This section looks for the biaxial strain in the (010) plane that gives Al8Cu3Ru (C222) a volume per atom of 14.898 Å³, within 0.020 Å³. All runs use r2SCAN in VASP 6.6.1. Calculations are available only at 0, +1.2, +2.4 and +3.6 %.

The starting point is 0 %. There the value is 14.721 Å³. A result that is too low calls for a change of setting. The change is chosen because stretching a crystal usually gives it more volume. +1.2 % is taken next. It yields 14.886 Å³. The result matches the target of 14.898 Å³ within the tolerance. No further run is needed.